The goal is an ionisation energy of 6.34 eV, with a tolerance of 0.06 eV, among 9 films with (100) faces. We work through them one by one with r2SCAN calculations in GPAW 26.7.0.

The table below lists the band gap for every candidate, taken from earlier calculations.

```
candidate,crystal structure,film,band gap (eV)
ZnCd2SeS2(100),I-4m2,4.1 Å,2.344
KCdSb(100),P4/nmm,19.2 Å,0.527
Cd2TeSe(100),P4/nmm,8.3 Å,1.312
GaB2As3(100),Imm2,3.6 Å,1.666
Al2InP3(100),Imm2,5.9 Å,0.871
SrBrF(100),P4/nmm,8.3 Å,5.040
Al2B3As5(100),C2,12.4 Å,1.046
Sr2HfSnO6(100),I4/m,11.4 Å,3.265
RbAuI3(100),C2/m,11.7 Å,0.885
```

Among films with (100) faces, a larger band gap has mostly gone with a higher ionisation energy in earlier results, so we can use the band gap as a guide.

1. So we try RbAuI3(100) first, and the ionisation energy is 5.38 eV.
2. The value is below the target, so we move to ZnCd2SeS2(100), with its larger band gap of 2.344 eV. It gives 5.89 eV.
3. A linear estimate from the last two results points to a band gap of roughly 3.631 eV. So we take Sr2HfSnO6(100), whose band gap is 3.265 eV, and get 6.32 eV.

So this crystal is the match, and the search ends after three runs.